Take 12 crystals that contain sulfur. We look for a longitudinal speed of sound of 3.55 km/s, with a tolerance of 0.10 km/s. We calculate one crystal after another with PET-OMat-S in UPET 0.3.1. For each candidate, the mean atomic mass is already known. Here it is:

```
candidate            mean atomic mass (u)
Sc2TiS4Cl2 (I4/mmm)                    37
Mg4ZnTe3S2 (R3m)                       61
Zn3SiGe2C3S3 (P31c)                    42
TaFeS2O2 (P2/m)                        55
CdAg2SnTe3S (Cm)                      108
SnPb3TeSe2S (Pmmm)                    132
Cd12TeSe9S2 (Cm)                       94
Cd3SnS4 (Cmmm)                         73
Zn6TeSe4S (P3m1)                       72
BaS (rock salt)                        85
ReTeS (F-43m)                         115
InTlCu2Se2S2 (P-4)                     84
```

For crystals that contain sulfur, a higher mean atomic mass mostly goes with a lower longitudinal speed of sound. That is what earlier results show. So it guides which candidate we pick.

We calculate CdAg2SnTe3S first and get 3.14 km/s. The value is below the target. Next comes a crystal with a lower mean atomic mass: Cd12TeSe9S2, at 94 u. Its result is 3.54 km/s. That result falls inside the tolerance. The search ends here with this crystal, after two runs.